This workflow searches 13 crystals that contain sulfur for a volume per atom of 21.27 Å³, accepting results within 0.30 Å³. Each candidate is calculated in turn with PBEsol in VASP.

The table below gives the known mean atomic mass of every candidate.

```
candidate,mean atomic mass (u)
Tl2S (P6_3/mmc),146.9
ZrTiS4 (P-4m2),44.6
CdCuAgSiS4 (I-4),55.0
Ag6AsPS6 (R3),67.5
AgBiS2 (P4/mmm),95.2
NiS (Cmc2_1),45.4
Ga2Cd2BiSbS8 (C2),68.0
Sn4Pb2Se3S3 (P2/m),101.9
PbSnS2 (R-3m),97.5
Sr2S3 (I4_1md),54.3
BaAu2S2 (I4/mmm),119.1
CoPb3S4 (Cmmm),101.1
InTlS2 (P6_3/mmc),95.8
```

In earlier results for crystals that contain sulfur, crystals whose mean atomic mass is higher mostly have a volume per atom that is larger as well. This trend steers the search.

First, Tl2S is calculated, giving 25.95 Å³.

Too high. The next choice is CoPb3S4, whose mean atomic mass of 101.1 u is lower, and it yields 22.05 Å³.

Drawing a straight line through the two most recent results points to a mean atomic mass near 91.9 u. We therefore try AgBiS2 (95.2 u) and obtain 21.43 Å³.

The value is close enough to 21.27 Å³, so this is the crystal required.